# Finding the strain along [111] under uniaxial stress that gives KTaO3 (cubic perovskite) a target minimum direct gap

The aim of this search is to find the strain along [111] under uniaxial stress at which the minimum direct gap of KTaO3 (cubic perovskite) reaches 2.67 eV, within 0.01 eV. The question is answered with PBE calculations in VASP 6.6.1. It should be kept in mind that the runs are restricted to the settings -4.5, -3, -1.5 and 0 %.

The initial run is made at -4.5 % and gives 2.47 eV.

The search began at one of the two extreme settings, and the value obtained there was too low. This leaves only the settings on a single side as options, and -1.5 % was run next. It gave 2.66 eV.

This result lies close enough to the target, so no further runs are needed.